Which of 9 crystals that contain cadmium has an effective electron mass of 0.191 mₑ, within 0.005 mₑ? This was determined by calculating the effective electron mass of one candidate at a time in Elk 10.4.9 with PBE. Structural relaxation was done separately with PBEsol, and the relaxed structures were used as input. Values of band gap known from earlier calculations are listed below for each candidate:

| candidate | band gap (eV) |
|---|---|
| BaCdF4 (R-3m) | 3.99 |
| CdSe (wurtzite) | 0.65 |
| MgCdSeS (P3m1) | 1.75 |
| CaCd2As2 (P-3m1) | 0.35 |
| MgZnCdTe3 (P3m1) | 1.10 |
| Mg2ZnCdTe4 (P-4m2) | 1.55 |
| CdZnS2 (P-4m2) | 1.50 |
| MgCdTe2 (P-4m2) | 1.53 |
| MgZnCdS3 (P3m1) | 1.81 |

Among crystals that contain cadmium, band gap and effective electron mass mostly rise together according to earlier results. This trend was used to pick the next candidate. For CdZnS2, taken as the first candidate, 0.152 mₑ is obtained. The value is too low. A candidate with a larger band gap, MgCdSeS at 1.75 eV, was calculated next and yields 0.172 mₑ. A straight line through the last two results puts the target at a band gap of about 1.99 eV. Of the remaining candidates, MgZnCdS3 comes nearest (1.81 eV), and it gives 0.191 mₑ. This crystal meets the tolerance and is the one that was looked for.